The question here is which of 13 films with (001) faces that contain oxygen has an ionisation energy of 5.97 eV, within 0.10 eV. The ionisation energy is calculated for one candidate at a time with PBEsol in Quantum ESPRESSO.

As a starting point, the workflow draws on earlier calculations of the mean nearest-neighbour distance, listed here for every candidate.

| candidate | crystal structure | film | mean nearest-neighbour distance (Å) |
|---|---|---|---|
| Al2O3(001) | C2/m | 10.9 Å | 1.77 |
| Zn3W3S4O8(001) | – | 7 Å, S at the surface | 1.94 |
| YCrO3(001) | Pnma | 10.4 Å | 2.00 |
| ZrTiO4(001) | P2/c | 5.1 Å | 1.94 |
| Sc2TaNbO8(001) | Immm | 10.3 Å | 1.97 |
| La2CdSnO6(001) | P2_1/c | 12.0 Å | 2.13 |
| TiO2(001) | Pbcn | 9.8 Å | 1.83 |
| Sc2SnO5(001) | Cmcm | 5.2 Å | 1.95 |
| KSbO2(001) | C2/c | 9.2 Å | 2.14 |
| HfTiO4(001) | C2/m | 14.5 Å | 1.93 |
| CaTiO3(001) | Pnma | 10.7 Å | 1.95 |
| SnSO(001) | P2_13 | 5.7 Å | 2.17 |
| MgZr2O5(001) | Cmcm | 15.6 Å | 1.99 |

Earlier results for films with (001) faces that contain oxygen indicate that a larger mean nearest-neighbour distance mostly goes with a lower ionisation energy, and the workflow uses this to choose among the candidates.

For HfTiO4(001), the first crystal calculated, the ionisation energy is 6.89 eV.

Since the result lies above the target, a crystal with a larger mean nearest-neighbour distance is taken next: YCrO3(001), at 2.00 Å, which gives 3.84 eV.

With the last result too low, ZrTiO4(001) is chosen next for its smaller mean nearest-neighbour distance of 1.94 Å. Its calculation gives 5.99 eV.

This crystal is therefore the one the search was looking for, and the search ends after three runs.